### Dependence of the work function of InPb (C2/m) on thickness of a film with (010) faces

At which thickness of a film with (010) faces does InPb (C2/m) reach a work function of 3.753 eV, within 0.010 eV? This is determined by calculations with PBEsol in Quantum ESPRESSO. Calculations are available only at 3.4, 6.9, 10.3 and 13.7 Å.

The search starts at 6.9 Å, which gives 3.904 eV. Too high. To find the direction, the next run is made at 13.7 Å, giving 3.755 eV. That lies within the tolerance, so no further runs are made.